Finding the strain along [100] under uniaxial stress that sets the volume per atom of AgW2 (Fmmm)

For AgW2 (Fmmm), the strain along [100] under uniaxial stress is changed until the volume per atom is 16.92 Å³, within 0.01 Å³. All runs are done with EAM in LAMMPS 22 Jul 2025. Only the values -1.5, -0.75, 0, +0.75 and +1.5 % can be sampled in the calculations.

The search begins at 0 %, which gives 16.84 Å³.
The value is too low at this point. We moved to +1.5 %, since stretching a crystal usually gives it more volume. The new value is 16.92 Å³.
This meets the target of 16.92 Å³ within the tolerance. The search ends.